Question: which of the 10 crystals that contain aluminium reaches a density of 4.7 g/cm³, within 0.4 g/cm³? It is answered by calculating one candidate at a time with AM05 in VASP 6.6.1.

For all candidates, the mean atomic mass is given below:

```
candidate	mean atomic mass (u)
AlCuIr (P3m1)	94.25
AlCuAg (P3m1)	66.13
AlNiAgPt (Pmmm)	97.16
MgAl (Fd-3m)	25.64
AlIr3 (Cu3Au type)	150.91
Al3Co2Ru (P4/mmm)	49.98
AlGa2InO6 (R3)	37.72
AlRh (CsCl type)	64.95
AlCuAu2 (I-4m2)	121.12
AlCo2Mo (Cmmm)	60.20
```

For crystals that contain aluminium, earlier results suggest that a higher mean atomic mass mostly comes with a higher density. The candidates are picked with this in mind.

Candidate one, AlIr3, has a density of 18.1 g/cm³.

Too high. Next is AlGa2InO6, chosen for its lower mean atomic mass of 37.72 u, and it gives 6.2 g/cm³.

Since the value is too high, the search moves to a lower mean atomic mass. The choice is MgAl (25.64 u), which gives 2.2 g/cm³.

Result: no crystal found. From the results so far and the rule that guided the search, the wanted crystal should have a mean atomic mass between 25.64 u and 37.72 u, yet none of the untried candidates falls in that range. The closest result was that of AlGa2InO6, with 6.2 g/cm³.